This section follows a search through 8 crystals that contain strontium for a volume per atom of 36.9 Å³, with a tolerance of 1.0 Å³, where each candidate was calculated in turn with PBEsol in Quantum ESPRESSO.

The mean atomic mass, already known for each candidate, is listed in the following table.

```
candidate              mean atomic mass (u)
SrLa (R-3m)                             113
Sr2HN (P-3m1)                            48
Sr2HfTiO6 (P4/m)                         50
SrLa3 (Cu3Au type)                      126
Sr3Al6InCd2Sb3 (P31m)                    75
Sr4Cl7F (P-43m)                          51
SrZnO2 (Pnma)                            46
SrTi2GeO6 (P4/mmm)                       35
```

Since earlier results for crystals that contain strontium mostly pair a higher mean atomic mass with a larger volume per atom, candidates were chosen with this in mind.

Sr2HfTiO6 is taken first, and its volume per atom comes to 12.7 Å³. The value is too low, which points to a crystal with a higher mean atomic mass, and SrLa3, whose mean atomic mass is 126 u, yields 37.3 Å³. SrLa3 meets the target with 37.3 Å³, close to 36.9 Å³, after two runs in all.